### Biaxial strain in the (001) plane as a handle on the in-plane stress of ScInN2 (P-4m2)

For ScInN2 (P-4m2), the task is to tune the biaxial strain in the (001) plane until the in-plane stress is 0.68 GPa to within 0.10 GPa. The calculations were done with rSCAN in VASP. The calculations can only be done at -1, -0.5, +0.5 and +1 %. Any answer has to come from that set.

The first run, at +1 %, gives 1.24 GPa. The value so far is too high. Since more stretching needs more tensile stress, the next setting to try is -0.5 %, which gave -0.76 GPa. From the last two runs, a linear estimate gives about +0.58 %. The next run is at +0.5 %, the closest setting available, and it gives 0.75 GPa. This one is inside the tolerance, which ends the search.

Below is the full list of runs, in the same order as they were carried out.

```json
[
  {"strain (%)": 1, "in-plane stress (GPa)": 1.24},
  {"strain (%)": -0.5, "in-plane stress (GPa)": -0.76},
  {"strain (%)": 0.5, "in-plane stress (GPa)": 0.75}
]
```